Our goal: tune the strain along [1-100] under uniaxial stress until the band gap of Sn3N4 (P31c) comes to 0.175 eV, to within 0.010 eV. Each run is a PBEsol calculation done in VASP. The settings we can run are -2.4, -1.2, 0, +1.2 and +2.4 %, and those are the only ones available to us.

We begin at 0 %, which gives 0.293 eV. The value is above the target, and one point doesn't show us the direction. A second run at -2.4 % gives 0.371 eV. If we draw a straight line through the last two points, it hits the target near +3.6 %. So we run at +2.4 %, the closest available setting, and get 0.177 eV. This result is close enough to the target of 0.175 eV, which ends the search.